Target: volume per atom of V6GaSi (Pm-3) at 12.366 Å³ ± 0.030 Å³. Variable: biaxial strain in the (001) plane. Method PBEsol, program GPAW. Runs are available only at -4.5, -3, -1.5 and 0 %.

The first calculation, at 0 %, gives 12.987 Å³. Value so far is too high. Since stretching a crystal usually gives it more volume, the next setting is −3 %, which gives 12.605 Å³. Estimate by straight line: −4.9 %. Next run at −4.5 %: 12.385 Å³. That meets the tolerance. No further runs needed.

Summary of all runs above, oldest first:

| strain (%) | volume per atom (Å³) |
|---|---|
| 0 | 12.987 |
| −3 | 12.605 |
| −4.5 | 12.385 |